This section describes a search among 12 crystals of space group R-3m that contain platinum for one whose volume per atom equals 13.022 Å³, within 0.200 Å³. Each candidate is calculated individually with PBE in SIESTA.

For all candidates, the mean atomic mass is available in advance. The values are as follows.

| candidate | mean atomic mass (u) |
|---|---|
| Mg2ZnPt3 | 116.54 |
| GaHg2PtPb2 | 180.06 |
| Li2Zn4NiPt | 66.15 |
| PtRh | 149.00 |
| Ag4Pt | 125.31 |
| CoPt | 127.01 |
| Ni3PtSi8 | 49.65 |
| AlPt | 111.03 |
| PdPt4 | 177.35 |
| Li2Al4NiPt | 46.95 |
| AuPt | 196.03 |
| AlCu2Pt | 87.29 |

Previous calculations on crystals of space group R-3m that contain platinum show a tendency for the volume per atom to be larger when the mean atomic mass is higher. This tendency informs the choice of the next candidate.

The first candidate is Mg2ZnPt3, whose volume per atom comes out as 16.980 Å³.

This is too high, so a crystal with a lower mean atomic mass is chosen next: Li2Zn4NiPt, with a mean atomic mass of 66.15 u. It gives 13.051 Å³.

The value agrees with the target of 13.022 Å³ within the tolerance, so this crystal is the one being looked for.